The question is at which strain along [0001] under uniaxial stress the volume per atom of CdHgS2 (P3m1) reaches 26.850 Å³, within 0.020 Å³. This is answered by calculations with PBE in SIESTA. Runs can only be performed at the following settings: -2, -1, 0, +1 and +2 %.

Starting at 0 %, the result is 26.692 Å³. The value so far is too low. Since stretching a crystal usually gives it more volume, the next run uses +1 %, which gives 26.792 Å³. A straight line through the last two runs reaches the target at about +1.6 %. The nearest available setting is +2 %, which gives 26.885 Å³. No setting was found that meets the tolerance. The target of 26.850 Å³ lies between the results for the neighbouring settings +1 % and +2 %, but neither result falls within tolerance. The closest is +2 %, with 26.885 Å³. A straight line between the two results reaches the target at about +1.6 %.